Finding a crystal with a given band gap among crystals of space group Pnma

This search asks which of 14 crystals of space group Pnma reaches a band gap of 0.9 eV, within 0.1 eV. We use r2SCAN in the unnamed plane-wave code and calculate one candidate at a time. We begin with what earlier calculations tell us: the formation energy of every candidate, shown in the table below.

```json
[
  {"candidate": "AlSiP3", "formation energy (eV/atom)": -0.3794},
  {"candidate": "Sr3SiO", "formation energy (eV/atom)": -1.4905},
  {"candidate": "BaZrSe3", "formation energy (eV/atom)": -1.9518},
  {"candidate": "YCuS2", "formation energy (eV/atom)": -1.5680},
  {"candidate": "BiAsSe", "formation energy (eV/atom)": -0.1786},
  {"candidate": "BaZrTe3", "formation energy (eV/atom)": -1.4801},
  {"candidate": "BaZrS3", "formation energy (eV/atom)": -2.1655},
  {"candidate": "In2O3", "formation energy (eV/atom)": -1.6262},
  {"candidate": "YScO3", "formation energy (eV/atom)": -3.8678},
  {"candidate": "LaSi", "formation energy (eV/atom)": -0.7981},
  {"candidate": "SnTeO5", "formation energy (eV/atom)": -1.0304},
  {"candidate": "TlAgTe", "formation energy (eV/atom)": -0.2621},
  {"candidate": "TiSiGe", "formation energy (eV/atom)": -0.2619},
  {"candidate": "Lu3NbO7", "formation energy (eV/atom)": -3.5838}
]
```

A useful guide here comes from earlier results for crystals of space group Pnma. In these, a higher formation energy is mostly found together with a smaller band gap, and we chose candidates accordingly. The calculation for Sr3SiO, the first candidate, gives 0.6 eV. That is too low. The next candidate should have a lower formation energy, so we choose In2O3, with −1.6262 eV/atom, and obtain 0.9 eV. With 0.9 eV, In2O3 is a crystal that meets the target. That took two runs.